**Screening crystals of space group P4/nmm for a target bulk modulus**

The goal is a crystal with a bulk modulus of 143.58 GPa, within 6.00 GPa, from a pool of 12 crystals of space group P4/nmm. Calculations with PET-OMat-S, run in UPET, check the candidates one by one.

The table shows the mean nearest-neighbour distance for every candidate, taken from earlier calculations.

| candidate | mean nearest-neighbour distance (Å) |
|---|---|
| SrGa2CdPd | 2.7705 |
| CoRuAs | 2.3610 |
| NiPd | 2.5260 |
| ZrTiSi | 2.7182 |
| YTiSn | 2.9819 |
| TiMn2Co4Sb | 2.5572 |
| CaMnZn | 2.7664 |
| LiBeAs | 2.4354 |
| KMnAs | 2.7683 |
| NaCuSe | 2.7027 |
| ThBiTe | 3.2610 |
| VSiGe | 2.6001 |

The search is guided by earlier results for crystals of space group P4/nmm, in which a larger mean nearest-neighbour distance usually came with a lower bulk modulus.

The first candidate is KMnAs, with a bulk modulus of 7.36 GPa. Since the result is too low, the search turns to CoRuAs, whose mean nearest-neighbour distance is smaller at 2.3610 Å. Its result is 205.49 GPa. A linear estimate from the last two results points to a mean nearest-neighbour distance near 2.4883 Å. The closest remaining candidate is NiPd, with 2.5260 Å, and its result is 178.86 GPa. A straight-line estimate from the last two runs calls for a mean nearest-neighbour distance of around 2.7446 Å. Next comes CaMnZn, the nearest remaining candidate at 2.7664 Å, which gives 34.07 GPa. A straight line through the last two results puts the target at a mean nearest-neighbour distance of about 2.5846 Å. Of the crystals left, VSiGe comes nearest, at 2.6001 Å, and gives 143.51 GPa. This crystal meets the target, and the search stops here.